The aim was a minimum optical phonon frequency of 259.16 cm⁻¹ for GaAs (zinc blende), with a tolerance of 0.50 cm⁻¹, reached by varying the strain along [110] under uniaxial stress. All runs were done in VASP 6.6.1 at the PBEsol level. Runs were available for -2.4, -1.2, +1.2 and +2.4 %, and only for these.

The first run, at -1.2 %, gave 263.46 cm⁻¹. Since the result was too high and a single run gave no direction, a second run followed at -2.4 %. The result was 263.79 cm⁻¹. The last step went the wrong way, so +2.4 %, on the other side, was run next. It gave 254.78 cm⁻¹. Taking a straight line through the previous two runs, the target lay at about +0.1 %. +1.2 % was the nearest setting available and gave 259.27 cm⁻¹. This was within the tolerance, and the search ended after four runs.